# Finding a crystal with a set mean nearest-neighbour distance among crystals of four elements

The question was which of 11 crystals of four elements has a mean nearest-neighbour distance of 2.449 Å, within 0.030 Å. We calculated the mean nearest-neighbour distance for one candidate at a time with HSE06 in the unnamed code.

The table below gives the known mean atomic mass of each candidate.

| candidate | mean atomic mass (u) |
|---|---|
| HfNbMo2N4 (P4/mmm) | 64.92 |
| ZnCd4Te4Se (R3m) | 110.44 |
| MgBeSi2As4 (I-4) | 48.65 |
| Ni5Cu4Pd3Sn4 (Pmmm) | 83.86 |
| KNaMnCl6 (P312) | 36.64 |
| Ba2Sc3GaO8 (P3) | 43.37 |
| K2Ge2Pb2O7 (P-3) | 57.68 |
| Ba2ZrPdO6 (Fm-3m) | 56.83 |
| AlGa4Sb4N (R3m) | 80.69 |
| HfTiZn2O6 (R3) | 45.31 |
| LiAl3Ag2Te6 (P31m) | 89.10 |

We used a trend from earlier results for crystals of four elements: those with a higher mean atomic mass mostly have a larger mean nearest-neighbour distance.

For Ba2Sc3GaO8, the first candidate, the result was 2.011 Å. The result fell short of the target, so we went to AlGa4Sb4N, whose mean atomic mass of 80.69 u is higher. It gave 2.440 Å. So this was the crystal in question, found after two runs.